For Pt3Ge (C2/m), find the pressure that gives a lattice parameter b of 7.8597 Å, within 0.0080 Å. Method PBE, program CP2K. Runs are possible only at 0, 3, 6 and 12 GPa.

At 0 GPa the result is 7.9493 Å.

Pressure usually shortens the lattice parameters. With the value too high, this points to 6 GPa, which gives 7.8652 Å.

This is within tolerance, and the search ends after two runs.